The aim here is to find the biaxial strain in the (001) plane that gives NbWMo (Fmm2) a density of 12.35 g/cm³, within 0.02 g/cm³. I ran the calculations with PBEsol in VASP. The settings are limited to 0, +1.2, +2.4 and +3.6 %, so any run has to use one of them.

The first run, at 0 %, gave 12.82 g/cm³. The current value is too high. Stretching a crystal usually lowers its density, so I chose +2.4 % as the next setting. It gave 12.50 g/cm³.

A straight line through the last two runs reaches the target at about +3.5 %. The nearest setting available is +3.6 %, and it gave 12.35 g/cm³. Since this lies within the tolerance, no further runs were needed. The search took three runs in total.